Tuning the minimum optical phonon frequency of Al (hcp) by biaxial strain in the (0001) plane

We want to find the biaxial strain in the (0001) plane at which Al (hcp) has a minimum optical phonon frequency of 133.0 cm⁻¹, to within 0.5 cm⁻¹. The calculations are done with rVV10 in VASP. For this question, only the settings -1, -0.5, 0, +0.5 and +1 % are open to us in the runs.

We begin with 0 %, which yields 139.8 cm⁻¹.

This is too high, and one point alone does not tell us which way to move. The second run, at +0.5 %, gives 140.5 cm⁻¹.

The last step took us further from the target. Going to the other side, at −0.5 %, gives 136.9 cm⁻¹.

A straight line through the two latest points gives about −1.58 %. We run the nearest available setting, −1 %, and get 132.7 cm⁻¹.

This lies within the tolerance around the target of 133.0 cm⁻¹, so the search ends after four runs.